# The density of crystals that contain sulfur: a screening for a target value

The search covers 12 crystals that contain sulfur. The target is a density of 5.163 g/cm³ with a tolerance of 0.090 g/cm³, and each candidate is calculated singly with PET-MAD-S 1.6+D3(BJ) in UPET. The candidates and their known mean atomic masses are listed below.

| candidate | mean atomic mass (u) |
|---|---|
| CsNa2CuS2 (P4mm) | 51.1 |
| ZnCd3Te2S2 (Cmm2) | 90.2 |
| AlAsSe2S2 (P-4) | 54.0 |
| Bi4S4BrCl3 (Pm) | 95.9 |
| Mg2Zn3SeS4 (R3m) | 45.2 |
| GaCuS2 (I-42d) | 49.3 |
| Cd3HgS4 (Pm) | 83.3 |
| Sr2SeS (P4/nmm) | 71.6 |
| SbSI (Pnma) | 93.6 |
| Zn3Te2S (I-4m2) | 80.6 |
| Mg2Ag4Ge2Te5S3 (P1) | 85.0 |
| Zn5Se2S3 (R3m) | 58.1 |

For crystals that contain sulfur, those with a higher mean atomic mass have mostly shown a higher density in earlier results. The choice of the next candidate follows this pattern.

The search starts with Zn5Se2S3, which gives 4.712 g/cm³.

This result is too low. A crystal with a higher mean atomic mass is taken next. This is Sr2SeS, with a mean atomic mass of 71.6 u, and it gives 4.137 g/cm³.

For Sr2SeS, the value moved the wrong way. The mean atomic mass alone does not determine the result. Further candidates are examined. Since the result is too low, a candidate with a higher mean atomic mass is chosen. ZnCd3Te2S2 has a mean atomic mass of 90.2 u and gives 5.382 g/cm³.

A linear estimate from the last two results places the target near a mean atomic mass of 86.9 u. The closest remaining candidate is Mg2Ag4Ge2Te5S3, at 85.0 u. Its result is 5.190 g/cm³.

This crystal is therefore the one sought, and the search ends.